**MoTeO6 (Pmm2): adjusting pressure to reach a required lattice parameter a**

The task is to find the pressure at which MoTeO6 (Pmm2) has a lattice parameter a of 3.7633 Å, to within 0.0040 Å. Calculations with PBE, run in VASP, are used for this. For this question, the available settings are 0, 3, 6 and 12 GPa only.

A first calculation at 0 GPa gives 3.8083 Å.

The value so far is too high. Since pressure usually shortens the lattice parameters, the next setting is 3 GPa, which gives 3.7856 Å.

A linear estimate gives about 5.9 GPa. The next run uses the nearest available setting, 6 GPa, and yields 3.7653 Å.

This meets the target of 3.7633 Å within the tolerance. The search is complete.